The goal is a strain normal to the plane of 0.873 % for Al2NiRu (P4/mmm), with a tolerance of 0.100 %. We vary the biaxial strain in the (001) plane and calculate each case with MACE-MPA-0 in MACE. Not every setting can be computed. The runs are limited to -1.6, -0.8, +0.8 and +1.6 %.

At +1.6 %, the starting point, the value comes out as -0.979 %. Here the result is too low. Since a crystal that is stretched in a plane usually gets thinner across it, we can tell where to look rather than guess. The next run uses -0.8 %, and it yields 0.574 %.

A straight line through the last two runs reaches the target at about -1.26 %. The nearest available setting is -1.6 %, which gives 1.232 %. We have now tried -1.6 % and -0.8 %, which sit next to each other among the settings. Their results lie on either side of 0.873 %, but neither is close enough. The best we can report is -0.8 %, with 0.574 %. A straight line between the two points meets the target at roughly -1.16 %.